The aim is to find the share of Mo replaced by W at which Mo (bcc) has a density of 18.70 g/cm³, within 0.40 g/cm³. Method: PBE in SIESTA. The search is limited to 0, 25, 50, 75 and 100 %, as runs at other settings are not possible.

The search starts at 25 %, with a result of 12.29 g/cm³. This falls short of the target. To find the direction, a second run is made at 0 %. The result is 10.05 g/cm³. A straight line through the two latest runs points to about 97 %. The run at 100 %, closest to it, gives 18.86 g/cm³. The result lies within the tolerance, so no further run is needed.